Our task is to find, among 15 crystals of space group I4/mcm, a crystal whose band gap equals 4.02 eV within 0.30 eV. Calculations with HSE06@PBE in GPAW 26.7.0 are carried out for one candidate at a time. All structures entered the calculations in the form obtained from an earlier relaxation with PBEsol. Each candidate's mean atomic mass is known already, and the table below lists it.

```
candidate,mean atomic mass (u)
KHF2,20
SrTaNO2,63
KAuF4,52
YAlO3,33
ZnTl3Cl5,95
YGaO3,41
LuTlTe2,159
KAgF4,37
RbLuTe2,129
Cs3CdCl5,76
NaAlTe2,76
NaHF2,15
SrSnO3,51
Ba3SiO5,58
LiHF2,11
```

The choice is guided by a tendency seen in earlier results for crystals of space group I4/mcm: a higher mean atomic mass mostly goes with a smaller band gap.

The first calculation, for LuTlTe2, yields a band gap of 1.32 eV. The value lies below the target, which points to a crystal with a lower mean atomic mass. For RbLuTe2, with 129 u, the result is 2.57 eV. From a linear estimate based on the last two results, the target should lie at a mean atomic mass of about 94 u. The nearest candidate left is ZnTl3Cl5 (95 u), which gives 3.96 eV. This meets the requirement, and the search is complete after three runs.